# Finding the biaxial strain in the (001) plane that gives BaSrZrSnO6 (F-43m) the wanted strain normal to the plane

At which biaxial strain in the (001) plane does the strain normal to the plane of BaSrZrSnO6 (F-43m) reach 1.1 %, within 0.1 %? I ran PET-MAD-S 1.6 calculations in UPET to find out. The runs are limited to the following settings: -2, -1, +1 and +2 %.

Run 1 at -1 % comes out at 0.5 %.

The value so far is too low. Since a crystal that is stretched in a plane usually gets thinner across it, the next run goes to -2 %, which gives 1.1 %. Good enough. The search ends here, after two runs in total.